Which of 9 crystals of space group P4/mmm has a formation energy of -1.1195 eV/atom, within 0.0900 eV/atom? The formation energy is calculated for one candidate at a time with r2SCAN in VASP. Known values of mean nearest-neighbour distance, from earlier calculations, are collected in the table below for all candidates.

```json
[
  {"candidate": "LiHf2AlO6", "mean nearest-neighbour distance (Å)": 2.14},
  {"candidate": "Ba3HfPb2O9", "mean nearest-neighbour distance (Å)": 2.28},
  {"candidate": "TaNbSi2", "mean nearest-neighbour distance (Å)": 2.57},
  {"candidate": "Cd4Te3Se", "mean nearest-neighbour distance (Å)": 2.92},
  {"candidate": "CdPbSe2", "mean nearest-neighbour distance (Å)": 2.97},
  {"candidate": "CsLaPb2O6", "mean nearest-neighbour distance (Å)": 2.31},
  {"candidate": "Al4CoPtRu2", "mean nearest-neighbour distance (Å)": 2.54},
  {"candidate": "KZr2BiO6", "mean nearest-neighbour distance (Å)": 2.22},
  {"candidate": "PbSnS2", "mean nearest-neighbour distance (Å)": 2.95}
]
```

For crystals of space group P4/mmm, earlier results point to a trend: a larger mean nearest-neighbour distance mostly comes with a higher formation energy. The choice of candidates follows it.

A first calculation, for LiHf2AlO6, yields a formation energy of -2.6063 eV/atom.

With the value below the target, TaNbSi2 is tried next for its larger mean nearest-neighbour distance of 2.57 Å. The result is -0.1375 eV/atom.

The last two results, joined by a straight line, point to a mean nearest-neighbour distance of about 2.40 Å. Taking CsLaPb2O6 (2.31 Å), the closest remaining, gives -1.7939 eV/atom.

This is too low, so a crystal with a larger mean nearest-neighbour distance comes next: Al4CoPtRu2, whose mean nearest-neighbour distance is 2.54 Å. It gives -0.8103 eV/atom.

After four runs, the search ends without a match. The results and the guiding rule place the mean nearest-neighbour distance of the wanted crystal between 2.31 Å and 2.54 Å, but no candidate not yet tried lies in that interval. Closest result: Al4CoPtRu2, with -0.8103 eV/atom.